Biaxial strain in the (010) plane at which CoNi7Si4Ge4 (Pm) attains the wanted density

Sought is the biaxial strain in the (010) plane at which CoNi7Si4Ge4 (Pm) has a density of 7.283 g/cm³, within 0.008 g/cm³. Calculations with r2SCAN in VASP 6.6.1 are used. Only -2, -1, 0, +1 and +2 % are supported as settings for new runs.

A first run is made at 0 %, giving 7.226 g/cm³. It is known that stretching a crystal usually lowers its density. With the current value too low, -2 % was therefore chosen next, and 7.345 g/cm³ was obtained. A straight line through the last two runs reaches the target at about -1.0 %. The nearest available setting is -1 %, which gives 7.283 g/cm³. This result lies within the tolerance of the target value, so no further runs were made.

Listed below are all of the runs mentioned, in the order in which they were performed.

| strain (%) | density (g/cm³) |
|---|---|
| 0 | 7.226 |
| -2 | 7.345 |
| -1 | 7.283 |